At which pressure does the mean nearest-neighbour distance of Ni3Sn (Fm-3m) reach 2.5284 Å, within 0.0030 Å? Calculations with MACE-MPA-0 in MACE are used to answer this question. Within this study, a crystal can be computed at 0, 4, 8 and 16 GPa only.

The search begins at 0 GPa, where the result is 2.5654 Å.

It is well established that pressure usually brings the atoms closer together. As the current result was too high, the setting 8 GPa was the sensible next choice, and it returned 2.5293 Å. With this result inside the tolerance, the search is complete after two runs.